Finding the share of Zn replaced by Ag that gives Ta4Zn5 (I4/mmm) a chosen lattice parameter a

Task: find the share of Zn replaced by Ag that gives Ta4Zn5 (I4/mmm) a lattice parameter a of 9.014 Å, within 0.009 Å. The answer comes from PET-MAD-S 1.6 calculations done in UPET 0.3.1. Runs can only be done at 0, 6.67, 10 and 20 %.

A first run at 10 % gives 9.049 Å. The value lies above the target. Since the direction is not yet known, a second run follows at 6.67 %. It gives 9.012 Å.

This meets the target. At 6.67 % the value is 9.012 Å, close enough to 9.014 Å. It took two runs. If one interpolates between the runs, exactly 9.014 Å falls at about 6.85 %.